The search looks for the biaxial strain in the (0001) plane that brings the volume per atom of AlInO3 (R3) to 11.43 Å³ within 0.01 Å³, using MACE-MPA-0 calculations in MACE. Only the settings -1.5, -1, -0.5 and 0 % are available for runs.

Starting at 0 %, the result is 11.60 Å³.

The value is too high, and stretching a crystal usually gives it more volume. The next setting is therefore −0.5 %, with a result of 11.51 Å³.

The linear estimate from the last two runs is about −0.94 %. The next run uses the nearest available setting, −1 %, and gives 11.43 Å³.

This is within the tolerance, so the search ends.